# The effective hole mass of crystals of space group P3m1 and selection of a candidate with the target value

Among 16 crystals of space group P3m1, the one with an effective hole mass of 1.11 mₑ, within 0.04 mₑ, was sought. The effective hole mass was calculated for one candidate at a time at the r2SCAN level with VASP 6.6.1.

Values of the minimum direct gap are available from earlier calculations for all candidates and are collected in the following table.

```
candidate   minimum direct gap (eV)
In3BN4                         0.40
Cd3Pb3SeS5                     1.15
AlGa5Sb6                       0.48
ZrHfSnO6                       3.64
GaBSbP                         1.11
ZnCd2HgTe4                     0.66
Zn3Cd3Te5S                     0.90
GaIn5P6                        0.83
NaLiSO                         0.45
Zn5HgSe2S4                     1.24
MgCdSnS3                       1.54
Zn3Pb3Te5S                     1.50
CaGaGeH                        1.36
Zn2HgS3                        0.75
ZrSi2C3                        0.34
KMgBiH6                        3.29
```

Earlier results for crystals of space group P3m1 show that those with a larger minimum direct gap mostly have a larger effective hole mass. This trend was used to guide the choice of candidates. The calculation for ZrSi2C3, chosen as the first candidate, yielded 0.20 mₑ. Since the value fell short of the target, MgCdSnS3, with a larger minimum direct gap of 1.54 eV, was calculated next, yielding 0.57 mₑ. A straight line through the last two results put the target at a minimum direct gap of about 3.29 eV. Of the candidates left, KMgBiH6 came nearest, at 3.29 eV, and gave 1.11 mₑ. This crystal matches the target of 1.11 mₑ within the tolerance and was accordingly taken as the result of the search.